## Tuning the birefringence of KTaO3 (cubic perovskite) through the biaxial strain in the (001) plane

I wanted to find the biaxial strain in the (001) plane at which KTaO3 (cubic perovskite) has a birefringence of -0.009 (tolerance 0.001), so I ran Quantum ESPRESSO 7.5 with PBE at several settings. I should mention that the geometries were relaxed beforehand with PBEsol. Runs are possible only at -1.6, -0.8, 0, +0.8 and +1.6 %.

The first calculation was at -0.8 %. It came out at 0.006. The value was above the target. Since a single run doesn't show the direction, I made a second one at +0.8 %, which gave -0.009. Close enough to the target, so I stopped here.